Screening crystals of space group Cm by effective electron mass

The task: find one of 11 crystals of space group Cm whose effective electron mass is 0.95 mₑ, within 0.03 mₑ. We calculate candidates one by one with PBEsol in VASP. We already know the band gap of every candidate from earlier calculations. Here they are.

| candidate | band gap (eV) |
|---|---|
| Y2ScInN4 | 0.89 |
| Zn5Te3Se2 | 1.02 |
| HfCd2SiO6 | 1.93 |
| YScIn4N6 | 1.29 |
| Al4GaBN6 | 3.84 |
| Zr2HfSiO8 | 3.56 |
| In5AsP4 | 0.34 |
| LaSc3Bi2O9 | 2.28 |
| Al4In4SbAs3P4 | 0.53 |
| HfIn2GeO7 | 2.49 |
| Zn3Cd3Te5S | 0.60 |

Earlier data on crystals of space group Cm show a trend. Those with a larger band gap mostly also have a larger effective electron mass. We let this trend guide the search.

1. The first candidate is Zn5Te3Se2. Its effective electron mass comes out as 0.08 mₑ.
2. We need a higher value, so we move to a larger band gap. Zr2HfSiO8 has 3.56 eV and gives 0.94 mₑ.

This is the crystal we are looking for, so the search ends.